We search among 10 crystals that contain nitrogen for one with a minimum direct gap of 3.07 eV within 0.10 eV, computing one candidate after the other with r2SCAN in GPAW. The structures come from a prior relaxation with PBEsol.

The mean atomic mass is known beforehand for every candidate, as the table shows.

```
candidate        mean atomic mass (u)
GaIn3N4 (P3m1)                  58.78
AlGa5N6 (P3m1)                  38.30
ScGaN2 (P3m1)                   35.67
GaInN2 (P3m1)                   53.14
GaAlN2 (Pmn2_1)                 31.18
GaAl3N4 (Pm)                    25.84
YSc3GaN5 (Cm)                   36.35
Ga3AlN4 (P3m1)                  36.52
Sc2AlN3 (P-3m1)                 26.49
GaAl3N4 (P-43m)                 25.84
```

To choose candidates, we use a trend from earlier results: among crystals that contain nitrogen, a higher mean atomic mass mostly comes with a smaller minimum direct gap.

The first candidate is YSc3GaN5, and its minimum direct gap comes out as 1.63 eV.

Since the value is too low, we choose GaAl3N4 (Pm), with a lower mean atomic mass of 25.84 u, and obtain 4.22 eV.

A linear estimate from the last two results suggests a mean atomic mass of roughly 30.51 u. The closest remaining candidate is GaAlN2 (31.18 u), which yields 3.59 eV.

Fitting a straight line to the last two results places the target at a mean atomic mass of about 35.59 u. ScGaN2, at 35.67 u, is the closest of those left, and its result is 2.81 eV.

To meet the target of 3.07 eV, the wanted crystal should have a mean atomic mass between 31.18 u and 35.67 u, as the rule and the results so far indicate. No candidate that remains untried lies there. The search ends with ScGaN2 nearest, at 2.81 eV.